**Screening point defects in crystals that contain chromium by substitution energy**

Which of 15 point defects in crystals that contain chromium has a substitution energy of −0.48 eV, to within 0.09 eV? The substitution energy is calculated for one candidate at a time, with MACE-MPA-0 in MACE.

For each candidate the change in volume per atom is known from earlier work, and the values are shown below.

```
candidate  crystal structure                      defect  change in volume (%)
CrWSi4                  C2/m  Co-doped, cell of 36 atoms                 −0.16
CrAlB3                    Cm  Ge-doped, cell of 30 atoms                  4.12
CrTe               rock salt  Mn-doped, cell of 32 atoms                  0.23
TiCr2            cubic Laves  Mo-doped, cell of 24 atoms                  1.18
MnCrAs                P4/nmm  Ti-doped, cell of 24 atoms                 −0.29
Cr23C6                 Fm-3m   W-doped, cell of 29 atoms                  1.17
CrAlCo2              Heusler  Mn-doped, cell of 32 atoms                  0.00
TiCrAlC               P6_3mc   V-doped, cell of 32 atoms                 −0.72
CrNiAs                 P-62m   P-doped, cell of 27 atoms                 −1.59
Cr3Ge2                 P-6m2  Ga-doped, cell of 30 atoms                  0.56
HfCr3N4                Pm-3m  Zr-doped, cell of 32 atoms                  1.16
Cr2Al                 I4/mmm  Sn-doped, cell of 27 atoms                  1.47
NbCrP                   Pnma  Mn-doped, cell of 24 atoms                 −0.09
TiCrN2                P4/mmm  Mn-doped, cell of 32 atoms                  0.55
TaCr2            cubic Laves  Mo-doped, cell of 24 atoms                  1.26
```

Earlier results for point defects in crystals that contain chromium show that those with a larger change in volume per atom mostly have a higher substitution energy, and we use this to guide the choice.

The first candidate is Ti-doped MnCrAs, whose substitution energy comes out at −0.86 eV. Too low. A larger change in volume per atom should help, so Mn-doped CrTe is next, with a change in volume per atom of 0.23 %. It gives −0.21 eV. From a straight line through the two most recent results, we need a change in volume per atom of about 0.01 %. Mn-doped CrAlCo2, with 0.00 %, is the closest of the remaining candidates and gives −0.49 eV. This is the crystal we were looking for, so the search stops here.